At which share of Os replaced by Ru does the lattice parameter a of OsSi (CsCl type) come to 2.909 Å, to within 0.001 Å? We answer this question with PET-OMAD-S calculations in UPET 0.3.1. Runs may be carried out at 0, 25, 50, 75 and 100 %, and at no other settings.

We begin at 50 %, which yields 2.923 Å. This is too high. With a single run the direction is not yet known, so a second run is made at 25 %. It gives 2.929 Å. The result moved away from the target. A run on the opposite side, at 75 %, yields 2.916 Å. Since the last step moved toward the target without reaching it, we continue to 100 %, where the result is 2.909 Å. This lies within the tolerance of the target, and the search ends here after four runs.